Among 12 crystals that contain sulfur, one with a minimum optical phonon frequency of 34.7 cm⁻¹, within 2.0 cm⁻¹, is sought. Candidates are calculated one at a time with revPBE in SIESTA. Already known for each candidate is the mean atomic mass, listed as follows.

```json
[
  {"candidate": "MgZnS2", "structure": "P3m1", "mean atomic mass (u)": 38.5},
  {"candidate": "NaBiS2", "structure": "R-3m", "mean atomic mass (u)": 74.0},
  {"candidate": "ZnHgS2", "structure": "P3m1", "mean atomic mass (u)": 82.5},
  {"candidate": "CdZnS2", "structure": "P3m1", "mean atomic mass (u)": 60.5},
  {"candidate": "Cu2ZnSnS4", "structure": "I-4", "mean atomic mass (u)": 54.9},
  {"candidate": "CaCdSeS", "structure": "Pmm2", "mean atomic mass (u)": 65.9},
  {"candidate": "MgCdSeS", "structure": "Pmm2", "mean atomic mass (u)": 61.9},
  {"candidate": "Co2NiS4", "structure": "C2/m", "mean atomic mass (u)": 43.5},
  {"candidate": "ZnPbS2", "structure": "P3m1", "mean atomic mass (u)": 84.2},
  {"candidate": "TlBiS2", "structure": "R-3m", "mean atomic mass (u)": 119.4},
  {"candidate": "AgBiS2", "structure": "R-3m", "mean atomic mass (u)": 95.2},
  {"candidate": "Zn2SeS", "structure": "Pmn2_1", "mean atomic mass (u)": 60.4}
]
```

In crystals that contain sulfur, as earlier results show, the minimum optical phonon frequency mostly falls as the mean atomic mass rises, being lower where the mean atomic mass is higher, and the choice follows this.

The search starts with CdZnS2, which gives 53.0 cm⁻¹.

Too high. Moving to a higher mean atomic mass, the next candidate is ZnHgS2 (82.5 u), which gives 43.1 cm⁻¹.

A straight line through the last two results puts the target at a mean atomic mass of about 101.2 u. Of the crystals left, AgBiS2 comes nearest, at 95.2 u, and gives 60.0 cm⁻¹.

Against expectation from the mean atomic mass, the result for AgBiS2 lies further from the target. Further candidates follow. Since the result lies above the target, the next candidate should have a higher mean atomic mass. The choice is TlBiS2 (119.4 u), giving 35.5 cm⁻¹.

This crystal matches the target, and the search ends here.